### Identifying, among crystals that contain vanadium, a crystal with the required mean nearest-neighbour distance

Calculations with VASP, using MS2, are performed candidate by candidate in order to find which of 11 crystals that contain vanadium has a mean nearest-neighbour distance of 2.55 Å, within 0.03 Å.

The mean atomic mass is already known for every candidate and is listed in the following table.

| candidate | mean atomic mass (u) |
|---|---|
| V2AlC (P6_3/mmc) | 35.22 |
| MgVN2 (P6_3/mmc) | 25.82 |
| V3Ge (Pm-3n) | 56.36 |
| VN (rock salt) | 32.47 |
| VO (P-62m) | 33.47 |
| Y2VAsO8 (I-4m2) | 35.97 |
| YVO4 (I4_1/amd) | 33.97 |
| V3Si (Pm-3n) | 45.23 |
| TiV2Si2C5 (R3m) | 26.60 |
| Sr2VAlO6 (Fm-3m) | 34.92 |
| V2RuRe (Heusler) | 97.29 |

The choice is guided by earlier results for crystals that contain vanadium, in which the mean nearest-neighbour distance is mostly larger where the mean atomic mass is higher.

1. The calculation for MgVN2, the first candidate, yields 2.07 Å.
2. As the result falls short of the target, the next candidate should have a higher mean atomic mass. V3Si, with 45.23 u, yields 2.41 Å.
3. The two most recent results, taken as lying on a straight line, indicate a mean atomic mass of approximately 53.22 u. V3Ge, with 56.36 u, is closest to this and yields 2.43 Å.
4. The value lies below the target, and V2RuRe, whose mean atomic mass of 97.29 u is higher, is tried next. The result is 2.59 Å.

No crystal meeting the target of 2.55 Å was found. On the basis of the results and of the rule by which candidates were chosen, its mean atomic mass ought to lie between 56.36 u and 97.29 u. None of the untried candidates falls there, and the closest result, that of V2RuRe, was 2.59 Å.